This search looked among 11 crystals that contain indium for one with a shear modulus of 36.3 GPa, within 2.0 GPa, calculating one candidate after another with MACE-MPA-0 in MACE 0.3.16.

Values of the mean nearest-neighbour distance from earlier calculations are given below for all candidates.

```
candidate	mean nearest-neighbour distance (Å)
YAlIn2N4 (I-4)	2.035
AlGa2InSb4 (Cm)	2.701
In6SbAs5 (P3m1)	2.694
TiInO3 (R3c)	2.007
Al3GaIn3As7 (R3m)	2.534
Mg2InAgSe4 (Cm)	2.598
Ti4In2CN (P-3m1)	2.339
Mn2In8NiCu (P422)	2.782
AlGaInN3 (P3m1)	1.955
Ga3In3AsP5 (Cm)	2.455
Sc2GaInS6 (R3)	2.501
```

For crystals that contain indium, a larger mean nearest-neighbour distance had mostly gone with a lower shear modulus in earlier results, and this was used to decide which candidate to try.

First, AlGa2InSb4 was calculated: 23.2 GPa. Being too low, the result pointed to a smaller mean nearest-neighbour distance. Al3GaIn3As7 (2.534 Å) was calculated next and gave 25.2 GPa. Too low, so the search moved to a smaller mean nearest-neighbour distance, choosing Ti4In2CN at 2.339 Å. It gave 81.4 GPa. From the last two results, a linear estimate placed the target near a mean nearest-neighbour distance of 2.495 Å. The candidate closest to this, Sc2GaInS6 with 2.501 Å, gave 27.5 GPa. A straight line through the last two results put the target at a mean nearest-neighbour distance of about 2.475 Å. Of the candidates left, Ga3In3AsP5 came nearest, at 2.455 Å, and gave 31.6 GPa. Search stopped after five runs. The results and the guiding rule placed the mean nearest-neighbour distance of the wanted crystal between 2.339 Å and 2.455 Å. No candidate left untried had a mean nearest-neighbour distance in that interval. Closest result: Ga3In3AsP5, with 31.6 GPa.